### The biaxial strain in the (0001) plane required for a set volume per atom in W2TeSe3 (P3m1)

Exercise: at which biaxial strain in the (0001) plane does the volume per atom of W2TeSe3 (P3m1) reach 21.635 Å³, within 0.090 Å³? We answer this with LDA calculations in VASP. Consider only -3, -1.5, 0, +1.5 and +3 %, since runs at any other setting are not possible here.

Start with 0 %. The result is 20.707 Å³. With the value too low, the next setting is chosen on the side indicated by the fact that stretching a crystal usually gives it more volume. This is +1.5 %, and the result is 21.177 Å³.

A straight line through the last two runs reaches the target at about +3.0 %. The nearest available setting is +3 %, which gives 21.655 Å³. Since this agrees with the target 21.635 Å³ within the tolerance, the search stops here.